**Searching for a wanted density across crystals of space group Pm**

Among 9 crystals of space group Pm, we look for one whose density comes to 5.094 g/cm³, allowing 0.200 g/cm³ either way. We calculate the density with r2SCAN+D3(BJ) in the unnamed code, one crystal at a time. To guide the search, we can use the mean atomic mass, which is known for all candidates. Here it is:

| candidate | mean atomic mass (u) |
|---|---|
| SiC3N4 | 15.0 |
| ZrTiS6 | 41.4 |
| Bi4Te2Se3S | 136.0 |
| GaIn3Se2S2 | 79.5 |
| Li4MgZnSiGeO8 | 21.6 |
| GaIn3Se3S | 85.4 |
| Ta3VO10 | 53.8 |
| Mg2ZnCdSe4 | 67.8 |
| CdHg3O4 | 97.3 |

Earlier results for crystals of space group Pm show that those with a higher mean atomic mass mostly have a higher density as well. We can use this to guide our choice among the candidates.

First we take Mg2ZnCdSe4, for which the density is 4.402 g/cm³. Too low, so next comes GaIn3Se2S2 with a higher mean atomic mass of 79.5 u, giving 4.951 g/cm³. This matches the target of 5.094 g/cm³, so this crystal is the one we were looking for. The search took two runs.